Among 11 crystals of three elements, we seek one whose density of states near the Fermi level is 0.16 states/eV per atom, within 0.02 states/eV per atom. Calculations with rSCAN in VASP check the candidates one at a time. The atom positions and cell shapes come from an earlier relaxation with r2SCAN+rVV10.

We already know the mean atomic mass of all candidates. Here it is.

```
candidate,mean atomic mass (u)
InBN2 (P-6m2),38
CdSnTe2 (P-6m2),122
PtMoTe4 (P2/m),134
ScBN2 (Aem2),21
GePbC (P-3m1),97
CdGeSe (P3m1),88
PtWTe4 (P2/m),148
MoSnTe4 (P2/m),121
PdMoTe4 (P2/m),119
GeSnC (P-3m1),68
HgGeSe (P3m1),117
```

Earlier results for crystals of three elements show a pattern. Those with a higher mean atomic mass mostly have a higher density of states near the Fermi level. This guides the choice of the next candidate.

We start with InBN2. The result is 0.11 states/eV per atom. Too low. GeSnC has a higher mean atomic mass, namely 68 u, so it comes next. It gives 0.11 states/eV per atom. That is too low. So the next crystal should have a higher mean atomic mass. We pick GePbC, with 97 u. It gives 0.16 states/eV per atom. This crystal is the one that was sought, and the search stops.